# A search among crystals that contain germanium for a given band gap

A band gap of 0.35 eV, within 0.03 eV, is to be found among 8 crystals that contain germanium. Calculations with revPBE in VASP 6.6.1 are carried out for one candidate at a time. Values of the mean atomic mass, known beforehand for every candidate, are collected in the following table.

```
candidate,structure,mean atomic mass (u)
SiGeSn2O8,P1,39
GePb2SeS2,P3m1,105
Sr2OsGeO6,Fm-3m,53
SiGe,wurtzite,50
Ni2Ge,P6_3/mmc,63
SiGe2Sn3,P3m1,88
Ge2Sn3C,P3m1,86
ZrSi3Ge2N8,R-3m,31
```

Among crystals that contain germanium, earlier results indicate that the band gap is mostly smaller where the mean atomic mass is higher. The candidates are selected with this in mind. A value of 0.00 eV results for Ni2Ge, the first candidate. Since the value falls short of the target, a candidate with a lower mean atomic mass is chosen, namely Sr2OsGeO6 (53 u). The calculation yields 0.00 eV. The value is too low. The next candidate is therefore SiGeSn2O8, whose mean atomic mass is lower, at 39 u, and for which 2.57 eV is obtained. A linear estimate from the last two results puts the target at a mean atomic mass of about 51 u. The closest remaining candidate is SiGe (50 u), for which 0.37 eV is obtained. The target of 0.35 eV is met within the tolerance, and the search among the crystals ends here.